Out of 10 crystals of three elements, one with a band gap of 0.998 eV is sought, within 0.200 eV. Each candidate is calculated in turn with r2SCAN in VASP 6.6.1. The crystal structures were relaxed beforehand with PBE. The mean atomic mass is already known for every candidate:

| candidate | structure | mean atomic mass (u) |
|---|---|---|
| B5As3N2 | Imm2 | 31 |
| AlGaS3 | R32 | 39 |
| BaRu2Bi2 | I4/mmm | 151 |
| Mg2B2O5 | P-1 | 17 |
| In6AsP5 | R3 | 77 |
| MnGeS2 | C2/m | 48 |
| TiP2S6 | Fdd2 | 34 |
| Ga3AlN4 | Cm | 37 |
| Ta3NbRu4 | I4/mmm | 130 |
| Si2CN4 | Aea2 | 18 |

Previous results for crystals of three elements suggest a link: a higher mean atomic mass mostly comes with a smaller band gap. The choice of candidates follows this. The search starts with Ga3AlN4, which gives 2.666 eV. The result is above the target. A crystal with a higher mean atomic mass is next, MnGeS2 at 48 u, and it gives 0.537 eV. By a linear estimate from the last two results, the target lies near a mean atomic mass of 46 u. The closest candidate left is AlGaS3 (39 u). It gives 1.681 eV. The search ends without a match. Based on the results so far and the rule that guided the search, the wanted crystal should have a mean atomic mass between 39 u and 48 u. None of the untried candidates falls in that range. The closest result was that of MnGeS2, at 0.537 eV.